Tuning the mean nearest-neighbour distance of MgGa4CdO8 (F-43m) by share of Ga replaced by Al

This section reports on a search for the share of Ga replaced by Al at which MgGa4CdO8 (F-43m) attains a mean nearest-neighbour distance of 1.9658 Å, with a tolerance of 0.0030 Å. All runs use SevenNet-0 in SevenNet. The runs are restricted to 0, 25, 50, 75 and 100 %, and no other settings are available.

The initial run was made at 100 % and produced 1.9579 Å. The starting setting was the most extreme one available. Its value fell short of the target. Settings on the far side do not exist, so the search moved the other way. With 50 %, the value is 1.9730 Å. A straight line through the last two runs reaches the target at about 74 %. The nearest available setting is 75 %, which gave 1.9644 Å. The search is therefore complete, having required three runs in total.